Matching a chosen maximum zone-centre phonon frequency without LO shift among crystals of three elements: a worked exercise

Our target is a maximum zone-centre phonon frequency without LO shift of 510.96 cm⁻¹, with a tolerance of 20.00 cm⁻¹. The candidates are 13 crystals of three elements. We compute their maximum zone-centre phonon frequencies without LO shift one by one with PET-OMat-S in UPET.

We already know the mean nearest-neighbour distance for every candidate from earlier calculations. They are collected in the following table.

```
candidate	mean nearest-neighbour distance (Å)
W2SiN (P4/mmm)	2.352
Sc3Ga2N5 (C2/m)	2.135
Co3Ni5B4 (Amm2)	2.087
FeCoPd2 (Pmmm)	2.668
AlIn3Pt2 (Cmmm)	2.677
CoNiPt (P2/m)	2.546
Fe3Co8Pd (P2/m)	2.476
Li2SnPb (Heusler)	3.045
GeSn2N4 (P2_1/m)	1.940
PdIrGe2 (Pmc2_1)	2.496
GaAlAs2 (P-4m2)	2.484
YAlN2 (P-3m1)	2.243
NbCo2Mo (P4mm)	2.527
```

For crystals of three elements, earlier results link the mean nearest-neighbour distance to the maximum zone-centre phonon frequency without LO shift. A larger mean nearest-neighbour distance mostly comes with a lower maximum zone-centre phonon frequency without LO shift. The search follows this trend.

A first calculation for AlIn3Pt2 yields a maximum zone-centre phonon frequency without LO shift of 252.43 cm⁻¹.

The result falls short of the target. The next candidate should have a smaller mean nearest-neighbour distance. We take YAlN2, whose mean nearest-neighbour distance is 2.243 Å, and obtain 654.83 cm⁻¹.

The linear estimate gives a mean nearest-neighbour distance of 2.398 Å. The best match left is W2SiN, at 2.352 Å. The calculation gives 500.27 cm⁻¹.

That is close enough to 510.96 cm⁻¹. This crystal is our answer.